**Setting the volume per atom of HfS (WC type) by share of Hf replaced by Zr**

For HfS (WC type), we look for the share of Hf replaced by Zr that brings the volume per atom to 17.162 Å³, to within 0.030 Å³, using MACE-MPA-0 calculations in MACE. Runs can be done only at 0, 33.3, 66.7 and 100 %, and at no other settings.

First up is 33.3 %, giving 17.311 Å³.

That is above the target, and a single run does not show which way to move, so a second run is made at 100 %. It gives 17.716 Å³.

A linear estimate from the last two runs points to about 9 %. The closest setting we can use is 0 %, and it gives 17.160 Å³.

That falls within tolerance, which finishes the search in three runs.

All of the runs above appear in the following table, in order of execution.

\begin{tabular}{lr}
\hline
share replaced (\%) & volume per atom (Å³) \\
\hline
33.3 & 17.311 \\
100 & 17.716 \\
0 & 17.160 \\
\hline
\end{tabular}